Solution: choosing the strain along [11-20] under uniaxial stress that gives Ga6InSb7 (R3m) its wanted volume per atom

Sought is the strain along [11-20] under uniaxial stress that brings the volume per atom of Ga6InSb7 (R3m) to 29.42 Å³, to within 0.03 Å³, as calculated with r2SCAN in VASP 6.6.1. The setting must be one of -2, -1, 0, +1 and +2 %, as no other runs are possible.

At 0 %, the first run gives 29.76 Å³. The value so far is too high. Since stretching a crystal usually gives it more volume, the next setting is -1 %, which gives 29.60 Å³. A straight line through the last two runs reaches the target at about -2.1 %. The nearest available setting is -2 %, which gives 29.43 Å³. Here the result meets the target of 29.42 Å³ within the tolerance, and the search is finished.